# Control of maximum zone-centre phonon frequency without LO shift in CoGe (P2_13) by pressure

The task is to find the pressure at which CoGe (P2_13) has a maximum zone-centre phonon frequency without LO shift of 323.62 cm⁻¹, to within 2.00 cm⁻¹. Calculations with r2SCAN, run in GPAW, are used for this. For this question, the available settings are 0, 5, 10, 15 and 20 GPa only.

At 0 GPa, the starting point, the result is 301.37 cm⁻¹. An extreme setting was used first, and the value it produced is below the target. Because no setting lies further out, the search proceeds inward to 5 GPa, which gives 313.01 cm⁻¹.

A linear estimate gives about 9.6 GPa. The next run uses the nearest available setting, 10 GPa, and yields 324.42 cm⁻¹. This meets the target of 323.62 cm⁻¹ within the tolerance. The search is complete.